Finding the pressure that gives WMo3Se2S6 (Imm2) the wanted lattice parameter b

At what pressure does the lattice parameter b of WMo3Se2S6 (Imm2) come to 25.1043 Å, within 0.0300 Å? This is settled by calculations with VASP using rev-vdW-DF2. Calculations are available only at 0, 0.5, 1 and 2 GPa, so the answer has to be drawn from these settings.

At 1 GPa, the initial calculation yields 24.7145 Å. The result so far was too low, and since pressure usually shortens the lattice parameters, the next run used 0.5 GPa, which gave 24.8902 Å. A linear estimate based on the two latest runs gives roughly -0.11 GPa, and the calculation at the closest available setting, 0 GPa, returns 25.0961 Å. This value is within the tolerance of the target, so no further runs were needed, and the search was complete after three runs.